At what share of Pb replaced by Hg does PbF2 (fluorite) have a lattice parameter a of 5.635 Å, within 0.020 Å? PBEsol runs in Quantum ESPRESSO are used to find out. At 0, 25, 50, 75 and 100 % a run is possible, and at no other setting.

Run one: 0 %, giving 5.891 Å.
Already at an end of the range, the first run gave a value that is too high. That leaves settings on one side only. Next is 50 %, which gives 5.708 Å.
By a linear estimate, the target lies near 70 %. The next run uses the nearest setting, 75 %, and returns 5.622 Å.
Here the search ends, since the result is within the tolerance.